## Which biaxial strain in its plane brings GeSe2 (single layer) to the wanted mean nearest-neighbour distance

Here is how I looked for the biaxial strain in its plane that brings the mean nearest-neighbour distance of GeSe2 (single layer) to 2.606 Å, within 0.002 Å. All runs used PBE in CP2K 2026.2. Only 0, +0.8, +1.6 and +3.2 % are available as settings for these runs.

I started at 0 %, which gave 2.599 Å. With the current value too low, and given that stretching a crystal usually moves its atoms apart, the sensible next step was +1.6 %. It produced 2.617 Å. A straight line through the last two runs reaches the target at about +0.62 %. The nearest setting available is +0.8 %, which gave 2.607 Å. That meets the target: at +0.8 %, the value is 2.607 Å. It took three runs.

I have put every run mentioned above into the table below, listed in the order they were carried out.

| strain (%) | mean nearest-neighbour distance (Å) |
|---|---|
| 0 | 2.599 |
| 1.6 | 2.617 |
| 0.8 | 2.607 |